Calculations with WC in FLEUR are run on one candidate at a time to find which of 13 crystals that contain nitrogen has a band gap of 1.31 eV, within 0.10 eV. Structural relaxation was done in a separate, earlier step with PBEsol, and the values here were computed on the resulting structures.

The table below gives the mean atomic mass of each candidate, which was already known before the search began.

| candidate | mean atomic mass (u) |
|---|---|
| Sc3Al2InN6 (Cm) | 32.31 |
| Ti2Mo2CN (I-4m2) | 52.28 |
| AlGa2N3 (P6_3mc) | 34.74 |
| Sr2ZrHfN4 (C2/m) | 62.62 |
| Ta5NbC3N3 (Imm2) | 89.64 |
| Mo4N3 (I4/mmm) | 60.83 |
| AlBN2 (Pmc2_1) | 16.45 |
| TaVN2 (P-6) | 64.98 |
| ZrW2N3 (P-3m1) | 83.49 |
| ZrZnAl2N4 (Pm) | 33.32 |
| TiMo2CN2 (P-3m1) | 46.63 |
| Y2ScAlN4 (R3m) | 38.22 |
| Sc2InN3 (P-3m1) | 41.13 |

Among crystals that contain nitrogen, earlier results indicate that a higher mean atomic mass mostly goes with a smaller band gap, so the search was steered by the mean atomic mass of each candidate.

The search begins with AlBN2, and the calculation gives 3.96 eV. To bring the value down, the search turns to Mo4N3, which has a higher mean atomic mass of 60.83 u. Its result is 0.00 eV. Drawing a straight line through the two most recent results places the target near a mean atomic mass of 46.15 u. The nearest remaining candidate is TiMo2CN2 (46.63 u), which yields 0.00 eV. Being below the target, this calls for a lower mean atomic mass. The next candidate is therefore Sc3Al2InN6, whose mean atomic mass of 32.31 u leads to 1.16 eV. The search therefore closed without finding a suitable crystal. Both the rule that guided it and the values obtained so far suggest a mean atomic mass between 16.45 u and 32.31 u, yet none of the candidates still untried lies within those bounds. The value for Sc3Al2InN6, 1.16 eV, was the closest one reached.